For Hf2GeSnO8 (Cmm2), the goal is a lattice parameter b of 6.645 Å within 0.005 Å, and PBE calculations in GPAW are used to find the pressure that achieves it. Only the settings 0, 2, 4, 6 and 8 GPa were available for the calculations, and any answer must be drawn from them.

At 6 GPa, the initial run gives 6.670 Å. The value so far was too high. Because pressure usually shortens the lattice parameters, the next run used 8 GPa, which gave 6.648 Å. That is close enough to the target of 6.645 Å, and the search is complete after two runs.